Search among 17 silver-doped crystals for a change in volume per atom of 1.33 % within 0.20 %, calculating one candidate at a time with PBEsol in VASP.

From earlier calculations, the candidates have the following distances to the site's neighbours.

```
candidate     crystal structure                      defect  mean distance to neighbours (Å)
LiYCu4                    F-43m  Ag-doped, cell of 24 atoms                            2.582
MgMoO4                     P2/c  Ag-doped, cell of 24 atoms                            2.198
SiO2                         C2  Ag-doped, cell of 24 atoms                            1.954
KI                    rock salt  Ag-doped, cell of 32 atoms                            3.324
Li2CdAu                 Heusler  Ag-doped, cell of 32 atoms                            2.652
BaNiO3                   P6_3mc  Ag-doped, cell of 30 atoms                            2.077
Mg3MoN4                  Pmn2_1  Ag-doped, cell of 32 atoms                            2.231
InAuTe2                     R3m  Ag-doped, cell of 28 atoms                            2.725
Cd3Hg2Te3Se2                R3m  Ag-doped, cell of 30 atoms                            2.699
Mg3Al2O6                    R3m  Ag-doped, cell of 44 atoms                            2.145
Hf2CuAuSi4                P-4m2  Ag-doped, cell of 32 atoms                            2.659
CsCoCl3                P6_3/mmc  Ag-doped, cell of 30 atoms                            2.645
CoSi2                  fluorite  Ag-doped, cell of 24 atoms                            2.498
Si3GeO8                    Cmmm  Ag-doped, cell of 24 atoms                            1.999
MgCuO2                   P2_1/m  Ag-doped, cell of 32 atoms                            2.360
CdTe                zinc blende  Ag-doped, cell of 32 atoms                            2.731
Li                          hcp  Ag-doped, cell of 72 atoms                            2.905
```

For silver-doped crystals, earlier results link a larger distance to the site's neighbours mostly to a smaller change in volume per atom, which guides the next choice.

1. Start with Ag-doped Li. Its change in volume per atom is −1.39 %.
2. The value lies below the target, and a candidate with a smaller distance to the site's neighbours is taken: Ag-doped CoSi2 (2.498 Å), which gives 3.78 %.
3. Linear estimate from the last two results: distance to the site's neighbours about 2.691 Å. Closest remaining is Ag-doped Cd3Hg2Te3Se2, at 2.699 Å, giving −1.07 %.
4. The last two results, joined by a straight line, reach the target at a distance to the site's neighbours of approximately 2.600 Å. The next candidate is therefore Ag-doped LiYCu4 (2.582 Å), giving 1.98 %.
5. By a straight line through the last two points, the target lies near 2.607 Å in distance to the site's neighbours. Ag-doped CsCoCl3 (2.645 Å) is nearest and gives 2.51 %.
6. Against the rule of thumb, Ag-doped CsCoCl3 lies further from the target. Distance to the site's neighbours is not the whole story. Continuing. To bring the result down, Ag-doped Hf2CuAuSi4 was tried, having a larger distance to the site's neighbours of 2.659 Å. It gives 1.19 %.

This crystal meets the target of 1.33 % within tolerance. Search ends.